HSEsol calculations in the unnamed plane-wave code are used to find the pressure at which Pd3Se2 (R32) has a change in volume per atom of -2.0 %, to within 0.3 %. Calculations can be done at 2.5, 5, 7.5 and 10 GPa only.

The first run, at 10 GPa, gives -7.2 %.

First run at an extreme setting: the value is too low. All remaining settings lie on one side of it. Next is 5 GPa, with a result of -4.0 %.

Drawing a straight line through the last two results gives about 1.9 GPa. 2.5 GPa is the nearest setting and yields -2.1 %.

This is within the tolerance, so the search ends.